# Finding the biaxial strain in the (110) plane at which ZnSiAs2 (I-42d) has a desired minimum direct gap

Calculations with G0W0@HSE06 in VASP were used to locate the biaxial strain in the (110) plane at which the minimum direct gap of ZnSiAs2 (I-42d) came to 1.57 eV, within 0.03 eV. The calculations were carried out on structures relaxed with HSE06. Only the settings -3.6, -2.4, -1.2 and 0 % were available for the calculations.

The first run, at 0 %, gave 1.88 eV.

An extreme setting was used first, and its result was too high. This left settings on one side only. Of these, −2.4 % was calculated next, with a result of 1.58 eV.

The result was accordingly accepted as matching the target of 1.57 eV, and the search was stopped.